## Which of the crystals that contain silver has the wanted bulk modulus?

Which of 10 crystals that contain silver has a bulk modulus of 48 GPa, within 5 GPa? We calculate the bulk modulus with PET-OMat-S in UPET, one candidate at a time. The table lists the volume per atom of every candidate, taken from earlier calculations.

| candidate | volume per atom (Å³) |
|---|---|
| Mg2GaAgSe4 (I-42m) | 26.334 |
| TiAlCoAg (Pmmm) | 14.759 |
| NaAgSe (Pnma) | 21.983 |
| CuAgAuSn (P3m1) | 20.253 |
| ScAgSeS (Cc) | 26.260 |
| Ni2AgRh (P3m1) | 13.499 |
| GdAgPb (P6_3/mmc) | 25.508 |
| CuAgPd2 (Heusler) | 15.180 |
| Y4InAgHg2 (R-3m) | 25.695 |
| AgIrW2 (Pmm2) | 15.699 |

Earlier results on crystals that contain silver point to a trend: where the volume per atom is larger, the bulk modulus is mostly lower. This trend guides the choice.

We begin the search with GdAgPb and obtain 56 GPa. Since the value lies above the target, we move to a larger volume per atom and take ScAgSeS, at 26.260 Å³. It yields 51 GPa. With this crystal the search is complete after two runs, since it is the one we are looking for.